The aim is to identify, among 14 crystals of three elements, one whose band gap equals 6.9 eV within 0.3 eV. Each candidate is calculated separately in the unnamed plane-wave code using PBEsol. The mean atomic mass of each candidate is already known and is listed below.

```
candidate          mean atomic mass (u)
Mg2RuH6 (Fm-3m)                      17
ZnBrF (R3m)                          55
Sr3Ti2O7 (I4/mmm)                    39
CsC2O2 (I4/mmm)                      38
CaHBr (P4/nmm)                       40
SrMgF4 (Cmc2_1)                      31
LiTaO3 (P4/mbm)                      47
ZrTeSe (P4/nmm)                      99
LaGaO3 (R-3c)                        51
Bi2Te2S (R3m)                       141
H3CF (P2_1/c)                         7
Ca3SnH2 (Cmcm)                       40
PbZrO3 (Pm-3m)                       69
Hf3TiO8 (Pm-3m)                      59
```

The search is guided by earlier results for crystals of three elements: in these, a higher mean atomic mass is mostly accompanied by a smaller band gap. For the first candidate, LaGaO3, the calculation yields 3.7 eV. Too low. The search turns to Mg2RuH6, whose mean atomic mass of 17 u is lower, and finds 3.0 eV. The result for Mg2RuH6 runs against the expected trend, moving away from the target. The mean atomic mass therefore offers only partial guidance, and the search continues. With the value too low, H3CF is chosen next for its lower mean atomic mass of 7 u. The calculation returns 6.9 eV. This is close enough to the target of 6.9 eV, and the search concludes with this crystal after three runs.